The biaxial strain in the (0001) plane at which the minimum direct gap of WMoTeSe3 (P3m1) reaches 0.815 eV, within 0.010 eV, is sought here by calculations with rev-vdW-DF2 in VASP. The settings considered here are restricted to -0.8, 0, +0.8 and +1.6 %.

At +1.6 %, a value of 0.732 eV is obtained.

The first calculation used the setting at one end of the range and gave a value below the target. The search was accordingly restricted to the remaining side, where 0 % yielded 0.901 eV.

From a straight line through the two most recent results, the target is expected at about +0.81 %. The run is made at +0.8 %, the nearest available setting, and gives 0.813 eV.

The result is therefore sufficiently close to the target of 0.815 eV, and no further runs were needed.